At what biaxial strain in the (10-10) plane does the volume per atom of WO3 (P6/mmm) come to 15.079 Å³, within 0.040 Å³? The runs below, done with PBEsol in Quantum ESPRESSO, answer this. I should say that runs are possible at -3, -2, -1 and 0 % and at nothing in between.

The first run, at -3 %, gave 14.314 Å³. The value so far is too low. Since stretching a crystal usually gives it more volume, the next setting belongs on the side that corrects this, so I tried -2 %, which gives 14.561 Å³. A linear estimate from the last two runs gives about +0.1 %. The next run was therefore at 0 %, the nearest available setting, with a result of 15.063 Å³. This result is close enough to 15.079 Å³, so no further runs are needed. The search took three runs in total.